There are 12 crystals that contain molybdenum to choose from. We want one whose longitudinal speed of sound is 5.432 km/s, to within 0.200 km/s. The longitudinal speed of sound is calculated for each candidate in turn, with the unnamed plane-wave code at the HSE06 level.

Known values of mean atomic mass for the candidates:

| candidate | structure | mean atomic mass (u) |
|---|---|---|
| NbRuMo2 | P4/mmm | 96.47 |
| VMo3 | Fm-3m | 84.70 |
| InMo3 | P4/mmm | 100.67 |
| VMoSi2C4 | P3m1 | 31.39 |
| Pt2WMo | P4/mmm | 167.49 |
| AlMoO4 | Cmmm | 31.15 |
| TaWMo2N4 | Amm2 | 76.59 |
| CrMoP2 | P-6m2 | 52.47 |
| Ti3MoN4 | P-6m2 | 36.95 |
| Al10WMo | P312 | 45.80 |
| WMo3N4 | P-3m1 | 65.96 |
| NbMoSi | P-62m | 72.31 |

Earlier results for crystals that contain molybdenum show a trend. Those with a higher mean atomic mass mostly have a lower longitudinal speed of sound. We use this to guide the choice. We start with CrMoP2. The result is 8.262 km/s. Too high. We move to a higher mean atomic mass and try Pt2WMo (167.49 u). The result is 5.393 km/s. The result is close enough to the target. So this crystal is the one we wanted.